# SnSe2 (CdI2 type): setting the minimum optical phonon frequency by pressure

The task: find the pressure at which the minimum optical phonon frequency of SnSe2 (CdI2 type) comes to 140.3 cm⁻¹, within 2.0 cm⁻¹. The runs use LDA in CP2K. Only a limited set of settings is available. It consists of 0, 2, 4, 6 and 8 GPa.

The first run, at 0 GPa, gives 129.4 cm⁻¹.

The first run used the setting at one end of the range. Its result was too low. Only settings on one side remain, so 2 GPa comes next. It gives 139.5 cm⁻¹.

Close enough. The target of 140.3 cm⁻¹ is reached, and the search ends after two runs.